At which biaxial strain in the (001) plane does the band gap of HfGeO4 (Cmmm) come to 2.221 eV, within 0.006 eV? Calculations with r2SCAN in VASP answer this. Runs are available only at the following settings: 0, +1, +2 and +3 %.

The search starts at 0 %, which gives 2.259 eV.

A first run at the edge of the range gave too high a value. There is nothing further out to try, so the search moves inward to +1 %, which yields 2.217 eV.

The result lies within the tolerance, and the search is finished.